Pressure required for a specified lattice parameter a in AlAs (zinc blende)

This memo records a search for the pressure at which AlAs (zinc blende) has a lattice parameter a of 5.622 Å, within 0.005 Å, using PBEsol in VASP 6.6.1. Runs are available only at the following settings: 0, 1, 2 and 3 GPa.

Starting at 0 GPa, the calculation gives 5.681 Å.

Pressure usually shortens the lattice parameters. With the value too high, this points to 1 GPa as the next setting. Result: 5.656 Å.

Drawing a straight line through the last two points puts the target near 2.4 GPa. The run at 2 GPa, the closest available setting, gives 5.632 Å.

Correct direction, insufficient step. Next: 3 GPa. Result: 5.609 Å.

The results for the adjacent settings 2 GPa and 3 GPa enclose 5.622 Å, yet each lies outside the tolerance. The closest result belongs to 2 GPa and amounts to 5.632 Å. Joining the two results by a straight line gives an estimate of about 2.4 GPa for the target.